**Target density among crystals that contain sodium**

We search 12 crystals that contain sodium for a density of 1.48 g/cm³ within 0.20 g/cm³. The density of each candidate is calculated separately with PBE in VASP. The mean atomic mass is available for all candidates and appears in the following table.

```
candidate           structure  mean atomic mass (u)
NaB3Te                  Pm-3m                    37
KNaBi2O6               P4/mmm                    58
NaCaGaS3O12               R3c                    23
NaB4                   P6/mmm                    13
NaI                      Cmcm                    75
NaCNO                     R3m                    16
NaW                    P4/mmm                   103
NaSnCl3      cubic perovskite                    50
Na2Sb                  I4_1md                    56
Na3B                   I4/mmm                    20
Na4ICl3                    P1                    41
NaSr2                  I4/mmm                    66
```

Earlier results for crystals that contain sodium show that those with a higher mean atomic mass mostly have a higher density. This guides the choice among the candidates.

Starting with NaW, the result is 8.53 g/cm³. Since the value is too high, NaB4 is taken next for its lower mean atomic mass of 13 u. The result is 1.45 g/cm³. The crystal therefore meets the target. No further candidates were examined.